To find the biaxial strain in the (010) plane at which the mean nearest-neighbour distance of TiNb (Cmmm) is 2.8198 Å, within 0.0020 Å, I ran a series of calculations with PBE in VASP 6.6.1. Runs are possible only at 0, +1, +2 and +3 %, so that is the set of settings to choose from.

At +3 %, the first calculation came out at 2.7942 Å.

Because the run at the end of the range already gave too low a value, the remaining candidates all lay on one side of it. Of those, +1 % was next, and it gave 2.8192 Å.

Since this lies within the tolerance, the search was complete after two runs.